**Worked solution: matching the shortest interatomic distance of BeTe (rock salt) by choice of pressure**

Here I determine the pressure at which BeTe (rock salt) reaches a shortest interatomic distance of 2.644 Å, within 0.010 Å, by calculation with r2SCAN in the unnamed code. The settings available to me are -2, -1, 0, 3, 7, 15, 30, 50, 75 and 100 GPa, and nothing in between.

The first run, at 0 GPa, gives 2.685 Å. With the value too high, I use the fact that pressure usually brings the atoms closer together and pick 15 GPa next. This gives 2.546 Å.

From the last two points, a straight line gives roughly 4.4 GPa. The closest setting I can use is 3 GPa, and it gives 2.649 Å. The run at 3 GPa gives 2.649 Å, which lies within the tolerance. So the answer is 3 GPa, found in three runs.

The table below lists every run I made, in the order I made them.

| pressure (GPa) | shortest distance (Å) |
|---|---|
| 0 | 2.685 |
| 15 | 2.546 |
| 3 | 2.649 |